# Selecting among crystals of space group Pm by density

This section records a search among 14 crystals of space group Pm for one with a density of 4.31 g/cm³, with a tolerance of 0.10 g/cm³. Candidates are calculated one after another with PET-OMAD-S+D3(BJ) using UPET. The search is guided by the mean atomic mass, known for all candidates and given below.

```json
[
  {"candidate": "Ge5SnN8", "mean atomic mass (u)": 42.42},
  {"candidate": "BiSb6AsSe12", "mean atomic mass (u)": 98.11},
  {"candidate": "Si7GeC8", "mean atomic mass (u)": 22.83},
  {"candidate": "AlInAsP", "mean atomic mass (u)": 61.92},
  {"candidate": "Zr3HfPb4S12", "mean atomic mass (u)": 83.28},
  {"candidate": "WSnO5", "mean atomic mass (u)": 54.65},
  {"candidate": "Si3Ge3N8", "mean atomic mass (u)": 29.59},
  {"candidate": "CrWO6", "mean atomic mass (u)": 41.48},
  {"candidate": "Si7SnC8", "mean atomic mass (u)": 25.71},
  {"candidate": "AlInSbAs", "mean atomic mass (u)": 84.62},
  {"candidate": "Ta3VO10", "mean atomic mass (u)": 53.84},
  {"candidate": "Si7PbC8", "mean atomic mass (u)": 31.24},
  {"candidate": "Bi2Sb2Te2Se3S", "mean atomic mass (u)": 118.57},
  {"candidate": "ZnCd3TeSe2S", "mean atomic mass (u)": 90.03}
]
```

For crystals of space group Pm, previous results indicate that the mean atomic mass and the density tend to rise together, a higher mean atomic mass mostly accompanying a higher density. The next candidate is chosen with this in mind.

The search starts with Si7SnC8, which gives 3.96 g/cm³. The result is below the target, which points to a crystal with a higher mean atomic mass. Si7PbC8, whose mean atomic mass is 31.24 u, gives 4.72 g/cm³. Since the result exceeds the target, Si3Ge3N8 is chosen next for its lower mean atomic mass of 29.59 u. Its value is 4.37 g/cm³. This is the crystal sought, as its value is close enough to 4.31 g/cm³.